Finding the pressure that gives WSnTe3Se (P3m1) the wanted density

Problem: at which pressure does the density of WSnTe3Se (P3m1) reach 8.189 g/cm³, to within 0.030 g/cm³? We answer this with rev-vdW-DF2 calculations in VASP. Keep in mind that calculations are available only at 0, 1, 2 and 3 GPa, so the answer has to be one of these settings.

At 3 GPa, the first calculation yields 8.337 g/cm³. So far the result is too high. Recall that pressure raises the density. Following that, we try 1 GPa next and obtain 7.984 g/cm³. From the last two runs, a linear estimate gives roughly 2.2 GPa. The closest available choice is 2 GPa, where we find 8.172 g/cm³. The target is met within the tolerance, and the search is complete.

To close, the table shows all runs in the order in which they were made.

```
pressure (GPa)  density (g/cm³)
3                         8.337
1                         7.984
2                         8.172
```